Question: at which biaxial strain in the (001) plane does the volume per atom of In5AsP4 (I-4m2) reach 26.86 Å³, within 0.04 Å³? Calculations with PBE in VASP 6.6.1 answer it. Calculations can be done at -1.5, -0.75, 0, +0.75 and +1.5 % and at no other settings.

First run at +0.75 %: 27.25 Å³. Because stretching a crystal usually gives it more volume, a value that is too high points to −0.75 % as the next setting. It gives 26.86 Å³. This is within tolerance of the target, so the search ends.